Worked exercise: searching point defects in crystals that contain platinum for a given substitution energy

Problem: among 15 point defects in crystals that contain platinum, find one with a substitution energy within 0.1 eV of 1.0 eV. Method: PBEsol, in Quantum ESPRESSO 7.5, calculating one candidate after another. From earlier calculations we already know the change in volume per atom of every candidate. These values are collected in the following table.

| candidate | crystal structure | defect | change in volume (%) |
|---|---|---|---|
| NiPt5SiGe3 | Amm2 | Sb-doped, cell of 30 atoms | 1.651 |
| Nb3Pt | Pm-3n | Pd-doped, cell of 32 atoms | 0.031 |
| Ga2Pt | antifluorite | Zn-doped, cell of 24 atoms | −0.322 |
| AlPt | P2_13 | Cd-doped, cell of 32 atoms | 1.377 |
| Ca6PtO8 | Fm-3m | S-doped, cell of 60 atoms | 2.483 |
| LaPt5 | P6/mmm | Ba-doped, cell of 36 atoms | 0.572 |
| HgPtSn | half-Heusler | Ga-doped, cell of 24 atoms | 0.935 |
| AuPt | R-3m | Ni-doped, cell of 32 atoms | −0.714 |
| GaInPt | half-Heusler | Pd-doped, cell of 24 atoms | −0.212 |
| Al4CuPt | R-3m | Ga-doped, cell of 24 atoms | −0.024 |
| AuPt3 | Cmmm | Ag-doped, cell of 32 atoms | −0.152 |
| InHgPt | P3m1 | Ge-doped, cell of 36 atoms | −0.814 |
| Pt3Rh | P4/mmm | Pd-doped, +2.4% biaxial strain in the (001) plane, cell of 32 atoms | −0.099 |
| AlPtMo6 | Pm-3 | Ge-doped, cell of 32 atoms | −0.077 |
| PtRhW6 | P4/mmm | Au-doped, cell of 32 atoms | 0.254 |

Among point defects in crystals that contain platinum, a larger change in volume per atom mostly goes with a higher substitution energy, according to earlier results. This helps us choose the next candidate. Starting with Zn-doped Ga2Pt, we find a substitution energy of 0.3 eV. The value falls short, which points to a crystal with a larger change in volume per atom. For Au-doped PtRhW6 (change in volume per atom 0.254 %) the calculation yields 1.2 eV. From a straight line through the last two results we estimate a change in volume per atom of 0.126 %. The nearest candidate left is Pd-doped Nb3Pt, with 0.031 %, giving 1.0 eV. This is the crystal we were looking for, so the search ends after three runs.